Which of 11 crystals of space group R-3m has a maximum zone-centre phonon frequency without LO shift of 2017.6 cm⁻¹, within 80.0 cm⁻¹? To answer this, we calculated the maximum zone-centre phonon frequency without LO shift of the candidates one at a time, with PET-OMAD-S in UPET. For each candidate we already had the mean atomic mass, as shown in the following table.

| candidate | mean atomic mass (u) |
|---|---|
| ZrNbC2 | 52.04 |
| Cs4HgP2 | 113.45 |
| InCuO2 | 52.59 |
| CaCN2 | 20.03 |
| Al2Cu5Pt | 70.85 |
| Ca2AsBr | 58.75 |
| InSbTe2 | 122.94 |
| LiYTe2 | 87.76 |
| Cu5Pt3 | 112.87 |
| ZrHf | 134.86 |
| SrCN2 | 31.91 |

Within crystals of space group R-3m, earlier results show the mean atomic mass and the maximum zone-centre phonon frequency without LO shift moving in opposite directions for the most part, with a higher mean atomic mass mostly meaning a lower maximum zone-centre phonon frequency without LO shift, and this informed the order of the search.

For InSbTe2, the first candidate, the maximum zone-centre phonon frequency without LO shift turned out to be 128.0 cm⁻¹.

As that fell short of the target, CaCN2 followed, a crystal with a lower mean atomic mass (20.03 u), and it gave 2043.5 cm⁻¹.

That matches the target of 2017.6 cm⁻¹, and the search was complete.